At which biaxial strain in the (001) plane does the strain normal to the plane of TiC (rock salt) come to -0.363 %, within 0.070 %? I tried to answer this with PBEsol calculations in the unnamed plane-wave code. I could only run the calculations at -1.6, -0.8, +0.8 and +1.6 %, so the answer has to come from those settings.

My first run, at -0.8 %, gives 0.385 %.
So far the value was too high. It is well established that a crystal that is stretched in a plane usually gets thinner across it, so the next setting to try was +1.6 %, and it gave -0.701 %.
Drawing a straight line through the last two results, I expect the target near +0.85 %. I ran the closest available setting, +0.8 %, and got -0.364 %.
This falls within the tolerance, and I stopped there.